Finding the biaxial strain in the (001) plane that gives CrO3 (Ama2) a chosen volume per atom

This section follows a search for the biaxial strain in the (001) plane at which the volume per atom of CrO3 (Ama2) equals 14.62 Å³ within 0.03 Å³, using PET-OMat-S+D3(BJ) in UPET. Runs exist for -3.6, -2.4, -1.2 and 0 % and for no other settings, so the question has to be answered on this grid.

Our first run is at -2.4 %. It gives 14.20 Å³. Our current result is too low. We know from physics that stretching a crystal usually gives it more volume. This points to 0 % as the next setting, and the calculation gives 14.63 Å³. This agrees with the target within the tolerance, which concludes the search.